Using FLEUR with LDA (VWN), the density of states near the Fermi level is calculated for one of 12 crystals that contain titanium after another, until one comes within 0.1 states/eV per atom of 1.1 states/eV per atom. The structures used here come from an earlier relaxation with PBE.

Each candidate's mean atomic mass is already available, as listed here.

| candidate | mean atomic mass (u) |
|---|---|
| ZrTiN2 (P-3m1) | 41.78 |
| TiAlCoMo (F-43m) | 57.43 |
| CaTiBePb2 (P4/nmm) | 102.27 |
| TiW (P4/mmm) | 115.85 |
| Ti2AlC (P6_3/mmc) | 33.68 |
| Sr2TiNbO6 (P4/mmm) | 41.20 |
| Zr2HfTiSi4 (Pmm2) | 65.14 |
| TiTaRu2 (P4/mmm) | 107.74 |
| Ti2MnFe (P4/mmm) | 51.63 |
| TiCu2Ag (Heusler) | 70.71 |
| TiNb2CN2 (P-3m1) | 45.62 |
| TiAlMo6 (Pm-3) | 81.32 |

As a guide, earlier results show that crystals that contain titanium with a higher mean atomic mass mostly have a higher density of states near the Fermi level.

1. The search starts with TiAlMo6, which gives 0.7 states/eV per atom.
2. To bring the value up, a crystal with a higher mean atomic mass is needed. TiTaRu2, with a mean atomic mass of 107.74 u, gives 0.8 states/eV per atom.
3. That is too low, so the next candidate has a higher mean atomic mass: TiW, with 115.85 u. It gives 1.3 states/eV per atom.

After three runs, the search ends without a match. The results so far and the rule that guided the search point to a mean atomic mass between 107.74 u and 115.85 u, but none of the untried candidates falls in that range. The closest result was that of TiW, at 1.3 states/eV per atom.